The aim was to find, among 10 crystals that contain zinc, one whose band gap is 0.919 eV to within 0.100 eV. I used LDA in FLEUR and calculated one candidate at a time. The crystal structures come from an earlier relaxation with r2SCAN.

The table below gives the known mean atomic mass of every candidate.

\begin{tabular}{lrr}
\hline
candidate & structure & mean atomic mass (u) \\
\hline
ZnHgTeSe & R3m & 118.1 \\
ZnAlGaO4 & Imma & 32.3 \\
Zr2Zn & I4/mmm & 82.6 \\
Zn2GeSnO6 & R3 & 41.8 \\
MgZnAsCl & P3m1 & 50.0 \\
ZnTe & rock salt & 96.5 \\
La3ZnTl2 & P-3m1 & 148.5 \\
Zn2AlAgSe2S2 & Fmm2 & 61.0 \\
CaZn3F8 & Pm-3m & 32.4 \\
ZnSiO3 & R3c & 28.3 \\
\hline
\end{tabular}

For crystals that contain zinc, earlier results indicate that a higher mean atomic mass mostly goes with a smaller value of band gap, and I chose the candidates with this in mind.

The first candidate is ZnAlGaO4, and its band gap comes out as 3.186 eV.

The result lies above the target, so the next candidate was ZnTe, with a higher mean atomic mass of 96.5 u. Its result is 0.000 eV.

A straight line through the last two results puts the target at a mean atomic mass of about 78.0 u. Of the remaining candidates, Zr2Zn comes nearest, at 82.6 u. It gives 0.000 eV.

Since the result is too low, the next candidate has a lower mean atomic mass. I chose Zn2AlAgSe2S2 (61.0 u), which gives 1.251 eV.

Outcome of the search: no crystal found. Judging from the results and the rule I followed, the mean atomic mass of the wanted crystal should lie between 61.0 u and 82.6 u, yet no remaining candidate has a value there. Closest result: Zn2AlAgSe2S2, 1.251 eV.